Among 10 crystals that contain cadmium, the search looks for a maximum atomic spin moment of 2.76 μB, within 0.20 μB. Each candidate receives its own calculation with PBE in VASP. Each candidate already has a calculated mean nearest-neighbour distance from earlier work, listed here:

| candidate | structure | mean nearest-neighbour distance (Å) |
|---|---|---|
| Mn2CdNi | P4/mmm | 2.6343 |
| GdCdHg | P6_3/mmc | 3.0381 |
| CdFe4PbB4 | Cmmm | 2.1077 |
| Cd2FeAgTe4 | Cm | 2.7019 |
| Mg2ZnCdCu2O6 | Cm | 2.0012 |
| Mn2CdFe4Pb | R-3m | 2.6259 |
| MnZn2CdO4 | P3m1 | 2.0329 |
| EuLu3Cd2Hg2 | P-4m2 | 3.1909 |
| Zn2CdCuO4 | P3m1 | 2.0234 |
| EuCdTeS | R3m | 2.9101 |

The search relies on a trend from earlier results for crystals that contain cadmium: where the mean nearest-neighbour distance is larger, the maximum atomic spin moment is mostly larger as well. The first result, for Mn2CdNi, is 3.65 μB. Too high. A candidate with a smaller mean nearest-neighbour distance follows, namely Mn2CdFe4Pb at 2.6259 Å, and yields 2.73 μB. This matches the target of 2.76 μB, and the search ends after two runs.